This section asks which biaxial strain in the (0001) plane gives ScAl2InO6 (R3) a minimum direct gap of 3.710 eV, within 0.020 eV, and answers it with PBEsol calculations in VASP. Calculations can be done at -3, -2, -1 and 0 % and at no other setting.

Starting at 0 %, the result is 3.477 eV. A value that is too low at the outermost setting leaves a single direction open. The search therefore continues with −2 % and obtains 3.705 eV. This is within the tolerance, and the search ends.